This search runs through 9 crystals of the Cu3Au type, one calculation at a time, until one has a maximum zone-centre phonon frequency without LO shift of 229.8 cm⁻¹, within 3.0 cm⁻¹. All calculations use PBE in VASP 6.6.1.

We already know the mean atomic mass of all candidates. The table lists it.

| candidate | mean atomic mass (u) |
|---|---|
| ScIr3 | 155 |
| Ag3Pd | 108 |
| MnPt3 | 160 |
| VAg3 | 94 |
| Au3Pd | 174 |
| TaCo3 | 89 |
| Mg3In | 47 |
| Cu3Pd | 74 |
| LuGa3 | 96 |

Previous results for crystals of the Cu3Au type point to a pattern. Those with a higher mean atomic mass tend to have a lower maximum zone-centre phonon frequency without LO shift, and this pattern steers the search. Starting with Ag3Pd, we find a maximum zone-centre phonon frequency without LO shift of 171.0 cm⁻¹. This is too low, so the next candidate should have a lower mean atomic mass: Mg3In, with 47 u. It gives 230.7 cm⁻¹. This is close enough to the target of 229.8 cm⁻¹, so this crystal is the one the search was looking for, found after two runs.